### Finding the share of Cr replaced by Mo at which Cr (bcc) attains a chosen lattice parameter a

At what share of Cr replaced by Mo does Cr (bcc) reach a lattice parameter a of 3.0072 Å, within 0.0200 Å? I addressed this with a series of LAK calculations in VASP 6.6.1. Calculations can be carried out only at the following settings: 0, 25, 50 and 75 %.

I started the search at 25 %, which gave 2.9595 Å. With the result below the target and no direction yet known, I tried 50 % next, which gave 3.0453 Å. For the adjacent settings 25 % and 50 %, the results enclose 3.0072 Å but remain outside the tolerance. I found the closest agreement for 50 %, with 3.0453 Å. Linear interpolation between 25 % and 50 % suggests that the target corresponds to about 39 %.